The task is to identify which of 13 crystals that contain aluminium has a formation energy of −0.741 eV/atom within 0.090 eV/atom. Candidates are calculated one after another with PBE, using VASP 6.6.1. Earlier calculations provide the volume per atom of every candidate, as summarised in the table below.

| candidate | structure | volume per atom (Å³) |
|---|---|---|
| Zn2Al2O5 | P6_3/mmc | 10.56 |
| AlGaIn2Sb4 | P3m1 | 33.24 |
| NaLaAl2Ge2 | Pmm2 | 23.88 |
| Al4CdCuO8 | F-43m | 10.35 |
| PrV4Al4Ir4 | I4/mmm | 16.05 |
| Nb3AlFe8 | P3m1 | 12.93 |
| TiAl4Co | R-3m | 17.15 |
| LaAl2BiO6 | I-42m | 11.08 |
| Al2GaInSb4 | P1 | 31.60 |
| Ga3AlN4 | Pm | 11.48 |
| Al2Cu2Ag | R3m | 14.70 |
| AlGa2PN2 | Cm | 14.18 |
| Al2Cd | I4/mmm | 18.95 |

For crystals that contain aluminium, a larger volume per atom has been found in earlier results to go mostly with a higher formation energy, and the selection was guided accordingly. For Nb3AlFe8, the first candidate, the formation energy is calculated to be −0.188 eV/atom. With the result above the target, Al4CdCuO8 is selected next for its smaller volume per atom of 10.35 Å³. This yields −2.336 eV/atom. Assuming a linear relation between the last two points, the target corresponds to a volume per atom of roughly 12.27 Å³. Among the candidates left, Ga3AlN4 is closest at 11.48 Å³, and it yields −0.699 eV/atom. This crystal is thus the one sought, and no further candidates were calculated. In total, three runs were made.